The uniaxial stress of BeS (zinc blende) should come to 0.9 GPa (tolerance 0.2 GPa). The strain along [001] under uniaxial stress is varied, and each setting is calculated with PBEsol in VASP. Runs can be done only at -1.5, -0.75, +0.75 and +1.5 %.

Beginning with +1.5 %, the value comes out at 1.9 GPa.

More stretching needs more tensile stress. With the value too high, that points to +0.75 % as the next setting. Result: 0.9 GPa. That meets the target: +0.75 %, with 0.9 GPa, after two runs.